We screen 12 crystals that contain phosphorus for a Debye temperature of 352.59 K, allowing 10.00 K, with sequential PBEsol calculations in the unnamed plane-wave code. For each candidate, the mean nearest-neighbour distance is known from earlier calculations, as the following table shows.

<table>
<tr><th>candidate</th><th>structure</th><th>mean nearest-neighbour distance (Å)</th></tr>
<tr><td>B3AsPN</td><td>P3m1</td><td>1.80</td></tr>
<tr><td>In4SbP3</td><td>Cm</td><td>2.57</td></tr>
<tr><td>Al4GaP5</td><td>R3m</td><td>2.37</td></tr>
<tr><td>Ga4As3P</td><td>Amm2</td><td>2.41</td></tr>
<tr><td>In4AsP3</td><td>P3m1</td><td>2.56</td></tr>
<tr><td>MgCu4P2</td><td>P4_2/mnm</td><td>2.34</td></tr>
<tr><td>Al2In4Sb5P</td><td>P3m1</td><td>2.67</td></tr>
<tr><td>AlGaIn4P6</td><td>P3m1</td><td>2.46</td></tr>
<tr><td>AlGaP2S8</td><td>C2</td><td>2.09</td></tr>
<tr><td>TaWMoP3</td><td>P3m1</td><td>2.46</td></tr>
<tr><td>Al2Ga4P5N</td><td>C2</td><td>2.19</td></tr>
<tr><td>PNO</td><td>I2_12_12_1</td><td>1.58</td></tr>
</table>

The choice of candidates follows a trend seen in earlier results for crystals that contain phosphorus. In these, a larger mean nearest-neighbour distance usually comes with a lower Debye temperature.

The first candidate is AlGaIn4P6, whose Debye temperature comes out at 330.15 K.

The result lies below the target, which points to Ga4As3P with its smaller mean nearest-neighbour distance of 2.41 Å. It yields 354.17 K.

This crystal is therefore the one we look for, and the search ends.